To find which of 16 crystals of space group P3m1 came to a maximum zone-centre phonon frequency without LO shift of 399.1 cm⁻¹, within 10.0 cm⁻¹, candidates were calculated singly in SevenNet with SevenNet-0.

Earlier calculations had given the bulk modulus for each candidate, listed in the table below.

```json
[
  {"candidate": "TiVMoN3", "bulk modulus (GPa)": 348.77},
  {"candidate": "Co3NiSiGe", "bulk modulus (GPa)": 193.31},
  {"candidate": "AlGaBAs3", "bulk modulus (GPa)": 71.86},
  {"candidate": "B6Sb5As", "bulk modulus (GPa)": 118.91},
  {"candidate": "Fe2NiPt", "bulk modulus (GPa)": 238.74},
  {"candidate": "Zn3HgO4", "bulk modulus (GPa)": 114.34},
  {"candidate": "GaInAsN", "bulk modulus (GPa)": 65.00},
  {"candidate": "ZnSiSb2", "bulk modulus (GPa)": 50.36},
  {"candidate": "AlAuTe2", "bulk modulus (GPa)": 44.37},
  {"candidate": "LaGdO3", "bulk modulus (GPa)": 117.10},
  {"candidate": "Al3NiAg", "bulk modulus (GPa)": 111.43},
  {"candidate": "In4As3P", "bulk modulus (GPa)": 43.81},
  {"candidate": "AlBAsN", "bulk modulus (GPa)": 141.14},
  {"candidate": "MgZn5Cd2Te8", "bulk modulus (GPa)": 39.97},
  {"candidate": "MgCu2SeS2", "bulk modulus (GPa)": 62.59},
  {"candidate": "MgCu3O4", "bulk modulus (GPa)": 115.58}
]
```

Among crystals of space group P3m1, a higher bulk modulus had mostly gone with a higher maximum zone-centre phonon frequency without LO shift in earlier results. The choice was guided by this.

The calculation for LaGdO3, the starting candidate, gave 447.4 cm⁻¹. The value lay above the target, so AlGaBAs3, with a lower bulk modulus (71.86 GPa), followed. It gave 534.4 cm⁻¹. For AlGaBAs3, the result departed from the target in spite of its bulk modulus, so the rule of thumb did not fully hold. A candidate with a lower bulk modulus was needed because the result was too high. MgZn5Cd2Te8, with 39.97 GPa, gave 261.5 cm⁻¹. From the last two results, a straight line gave a bulk modulus of about 56.05 GPa for the target. ZnSiSb2, at 50.36 GPa, was the nearest remaining crystal and gave 305.9 cm⁻¹. The result was too low, so a crystal with a higher bulk modulus was taken next: GaInAsN, whose bulk modulus is 65.00 GPa. It gave 398.6 cm⁻¹. The search ended here, since this was the crystal that had been sought.